## Hunting for a particular band gap among crystals of three elements

We look for a crystal with a band gap of 0.280 eV, within 0.050 eV, among 9 crystals of three elements, calculating one candidate after another with r2SCAN+rVV10 in the unnamed code. Here are the candidates alongside their formation energy, as found in earlier calculations.

```
candidate  structure  formation energy (eV/atom)
NbNi2Si2      I4/mmm                     -0.6128
AlCuRu2      Heusler                     -0.0889
Zn3Sn5O8        P4mm                     -1.3247
AlB2N3         P-6m2                     -0.6440
ScTl3C3     P6_3/mmc                      0.9582
SnPb3Te4       Pm-3m                     -0.4342
ScAl3C3     P6_3/mmc                     -0.5425
ScB2N3         P-6m2                     -0.4096
ThPbBr6        P-31c                     -1.8164
```

Previous results for crystals of three elements suggest a useful rule: where the formation energy is higher, the band gap is mostly smaller. The search makes use of this.

The search opens with SnPb3Te4, and the result is 0.205 eV.

The last result is too low. Going to a lower formation energy means ScAl3C3, with -0.5425 eV/atom, and its result is 0.272 eV.

With that result, the search has found its crystal, after two runs.